Protocol: finding a chosen minimum direct gap within a set of crystals that contain chlorine

This experiment searches 11 crystals that contain chlorine for a minimum direct gap of 5.933 eV, allowing 0.200 eV either way. Each candidate is calculated separately with rSCAN, using VASP 6.6.1. For each candidate, the table lists the formation energy obtained in earlier calculations.

| candidate | structure | formation energy (eV/atom) |
|---|---|---|
| NaTlCl3 | Fm-3m | -1.2038 |
| KClO3 | P2_1/m | -0.8321 |
| Ba2AsCl | R-3m | -1.9787 |
| Ba2NaClO6 | Fm-3m | -1.4478 |
| Ba2SbCl | R-3m | -1.8718 |
| NaClO3 | P2_1/m | -0.7591 |
| Ba2NCl | R-3m | -1.5906 |
| LiTlCl3 | Fm-3m | -1.0607 |
| CsPbBrCl2 | P4/mmm | -1.6829 |
| Ba2PCl | R-3m | -1.9388 |
| CsTlCl3 | Fm-3m | -1.5290 |

For crystals that contain chlorine, earlier results suggest that the formation energy and the minimum direct gap mostly rise together. Candidates with a higher formation energy are therefore expected to have a larger minimum direct gap.

The first run is for CsPbBrCl2 and gives 2.073 eV. Because the last result falls short of the target, NaClO3 is taken next for its higher formation energy of -0.7591 eV/atom. Its result is 5.738 eV. This crystal is the one that was looked for, so the search ends here.